Using VASP at the SCAN level, we looked for a crystal among 9 crystals that contain iodine whose mean nearest-neighbour distance is 2.77 Å, within 0.05 Å, one calculation at a time.

The table lists the known mean atomic mass of every candidate.

```
candidate,mean atomic mass (u)
CsGeI3 (cubic perovskite),117.2
LiI (NiAs type),66.9
CaHI (P6_3/mmc),56.0
CsI (CsCl type),129.9
Ca2AsI (P3m1),70.5
Mg2AsI (R3m),62.6
Ca2PI (P3m1),59.5
AlAuAsI (R3m),106.4
CsI (rock salt),129.9
```

For crystals that contain iodine, earlier results show that a higher mean atomic mass mostly goes with a larger mean nearest-neighbour distance. The choice of candidate follows this. For Ca2AsI, the first candidate, the mean nearest-neighbour distance is 2.97 Å. Too high. A lower mean atomic mass should help, so Ca2PI (59.5 u) comes next, giving 2.92 Å. The result is above the target, so we moved to CaHI, whose mean atomic mass is lower at 56.0 u. It gives 2.66 Å. The search ends without a match. Judging by the results so far and the rule that guided the search, the crystal sought should have a mean atomic mass between 56.0 u and 59.5 u, but none of the untried candidates falls within that range. The closest result was that of CaHI, at 2.66 Å.